This search aimed to find the biaxial strain in the (0001) plane that brings the mean nearest-neighbour distance of Ba2Hf2P3Cl3 (P-6m2) to 2.6949 Å, within 0.0020 Å. All runs used PBEsol in GPAW 26.7.0. Only the settings -4.5, -3, -1.5 and 0 % were available for the runs.

At 0 %, the first calculation gave 2.7290 Å. Because stretching a crystal usually moves its atoms apart and the last result was too high, the next setting followed directly: -1.5 %. Its run gave 2.7173 Å. The last two runs, joined by a straight line, pointed to about -4.4 %. The next run was at -4.5 %, the nearest available setting, and gave 2.6955 Å. This was close enough to 2.6949 Å, which ended the search after three runs.